Out of 10 crystals of four elements, we want one whose net spin moment per atom comes to 0.265 μB, with a tolerance of 0.040 μB. The net spin moment per atom is computed with AM05 in SIESTA 5.4.2, one candidate after another. Before running these calculations, we relaxed all structures with PBEsol.

We start from the density of states near the Fermi level of each candidate, which earlier calculations provide. The table shows the values.

```
candidate   structure  DOS within 0.2 eV of the Fermi level (states/eV per atom)
MnFeCo2Ni4       Pmm2                                                       1.12
La2ScFeO6      P4/mmm                                                       0.39
Sr2HgOsO6       Fm-3m                                                       0.44
MnCo2Ni4Pd       Pmm2                                                       1.57
VAlFeCo         F-43m                                                       0.88
MnFeCo3Pt3       P4mm                                                       1.14
Sr2MnBiO6       Fm-3m                                                       0.14
AlFeCu3Pd3      P-4m2                                                       0.61
MnCo2Ni4Ru       Pmm2                                                       1.41
ZnCo3Ni3Pd       P4mm                                                       1.21
```

For crystals of four elements, earlier results suggest that the density of states near the Fermi level and the net spin moment per atom rise together: a higher density of states near the Fermi level mostly means a larger net spin moment per atom. The choice of candidate follows this rule. For ZnCo3Ni3Pd, the first crystal we try, the result is 0.860 μB. The value is above the target, so we go to a lower density of states near the Fermi level. AlFeCu3Pd3, with 0.61 states/eV per atom, gives 0.456 μB. Fitting a straight line to the last two results gives a density of states near the Fermi level of about 0.33 states/eV per atom. The best match left is La2ScFeO6 (0.39 states/eV per atom), which comes out at 0.249 μB. Its value is close enough to 0.265 μB, which makes it the crystal we wanted. The search took three runs.